The question was at which biaxial strain in the (0001) plane the mean nearest-neighbour distance of YbC6 (P6_3/mmc) would reach 1.6087 Å, within 0.0010 Å. Calculations with PBEsol in the unnamed code were used to answer it. Calculations could be performed at -2.25, -1.5, -0.75 and 0 %, and at these settings alone.

A first run was made at −1.5 %. It gave 1.5920 Å.

The current result was too low. As stretching a crystal usually moves its atoms apart, the setting was moved to −0.75 %, where the value came out at 1.6002 Å.

A linear estimate from the last two runs placed the target near +0.03 %. The run was made at the nearest available setting, 0 %, and gave 1.6087 Å.

The result was therefore close enough to the target of 1.6087 Å, and no further runs were made.